Finding the share of Hf replaced by Zr that gives HfInN2 (P4/nmm) a wanted mean nearest-neighbour distance

Here we search for the share of Hf replaced by Zr that gives HfInN2 (P4/nmm) a mean nearest-neighbour distance of 2.264 Å, within 0.001 Å, using PBEsol in the unnamed code. The choice is limited to 0, 25, 50, 75 and 100 %, the only settings at which runs can be made.

The search begins at 25 %, which gives 2.267 Å. That is too high, and one run does not show which way to go, so we try 75 %. It gives 2.274 Å. Draw a straight line through the last two results: it hits the target near 4 %. The nearest setting we can use is 0 %, and it gives 2.263 Å. That is close enough to the target of 2.264 Å, and we are done after three runs.